One candidate at a time, PET-MAD-S 1.6 runs in UPET look for a crystal among 10 crystals of three elements with a minimum optical phonon frequency of 78.7 cm⁻¹, within 3.0 cm⁻¹.

Each candidate's volume per atom, taken from earlier calculations:

| candidate | structure | volume per atom (Å³) |
|---|---|---|
| SnPb6Se7 | R-3m | 29.3 |
| MgCuSe2 | P-6m2 | 22.0 |
| NaSrP | P-62m | 25.3 |
| Zr3HfN4 | C2/m | 12.0 |
| Zr4Ge3Sn | P3m1 | 22.2 |
| ZrHf4N5 | I4/mmm | 11.7 |
| Al4AsP3 | Cm | 21.1 |
| Sn2Bi2Te5 | Cm | 35.4 |
| HgCdTe2 | P3m1 | 35.4 |
| AlCuAg | P3m1 | 14.8 |

The choice is guided by earlier results for crystals of three elements: a larger volume per atom has mostly come with a lower minimum optical phonon frequency.

Starting with HgCdTe2, the calculated minimum optical phonon frequency is 26.1 cm⁻¹.

The result is too low. Next comes Zr4Ge3Sn, whose volume per atom is smaller (22.2 Å³). It gives 43.6 cm⁻¹.

To go up, the next choice is AlCuAg, whose volume per atom of 14.8 Å³ is smaller. It gives 78.7 cm⁻¹.

This is the crystal that was wanted, and the search ends.